Our aim is to tune the biaxial strain in the (001) plane until the density of TaCrP8 (C2) equals 4.98 g/cm³ within 0.02 g/cm³, with every step computed using PBEsol in VASP. In answering it, we can draw only on calculations at -2, -1, 0, +1 and +2 %, the settings at which runs are possible.

At 0 %, the initial run gives a value of 5.07 g/cm³. The result up to this point is too high. It is known that stretching a crystal usually lowers its density, so the setting has to be shifted accordingly, and with +2 % the calculation gives 4.90 g/cm³. From the last two points, a straight line hits the target at about +1.1 %. Running at +1 %, as close as the settings allow, yields 4.99 g/cm³. That is within the tolerance around the target of 4.98 g/cm³, which brings the search to an end.